The band gap of GeSn3O8 (Pmmm) is to be brought to 0.65 eV, with a tolerance of 0.02 eV, by varying the biaxial strain in the (001) plane. All values are obtained from LDA calculations in SIESTA. The calculations were performed on structures previously relaxed with PBEsol. Only a limited set of settings is available for the calculations, namely -1.5, -1, -0.5 and 0 %.

First, the calculation is carried out at 0 %. The result is 0.43 eV. At the first setting, which lies at one end of those available, the value is too low. It follows that the next candidate is -1 %. This run gives 0.65 eV. The result agrees with the target within the tolerance, so the search is stopped after two runs.